The uniaxial stress of SrCuO2 (Cmcm) as a function of strain along [010] under uniaxial stress

Using r2SCAN+rVV10 in the unnamed code, we search for the strain along [010] under uniaxial stress that gives SrCuO2 (Cmcm) a uniaxial stress of 1.25 GPa, within a tolerance of 0.30 GPa. Only the settings -2, -1, +1 and +2 % can actually be computed here.

The first run, at -2 %, gives -2.56 GPa. So far the result is too low. We know that more stretching needs more tensile stress. That points us to +1 %, and this run gives 1.32 GPa. This is within the tolerance, and no further runs are needed. Between the runs, interpolation suggests 1.25 GPa is reached precisely at about +0.95 %.